This search finds the pressure that gives VO2 (P4_2/mnm) a density of 4.90 g/cm³, within 0.01 g/cm³. Each run is an r2SCAN calculation in the unnamed plane-wave code. Only the settings 0, 2.5, 5 and 10 GPa can be computed.

Starting at 0 GPa, the value is 4.72 g/cm³. The value so far is too low. Since pressure raises the density, the next run uses 2.5 GPa, which gives 4.77 g/cm³.

A straight line through the last two runs reaches the target at about 9.0 GPa. The nearest available setting, 10 GPa, gives 4.90 g/cm³. That result meets the target of 4.90 g/cm³ within the tolerance. The search stops after three runs.

The table gives every run from this text, in order of execution.

| pressure (GPa) | density (g/cm³) |
|---|---|
| 0 | 4.72 |
| 2.5 | 4.77 |
| 10 | 4.90 |